The pressure is sought at which the mean nearest-neighbour distance of Ga3As2P (P3m1) comes to 2.426 Å (tolerance 0.004 Å). Method: PBE in VASP. The search is restricted to the settings 0, 2, 4 and 6 GPa.

First, at 2 GPa, the result is 2.416 Å. Value too low. Since pressure usually brings the atoms closer together, next: 0 GPa, giving 2.438 Å. Between neighbouring settings 0 GPa and 2 GPa the result passes 2.426 Å without coming within the tolerance. Best: 2 GPa, 2.416 Å. Interpolated estimate: about 1.1 GPa.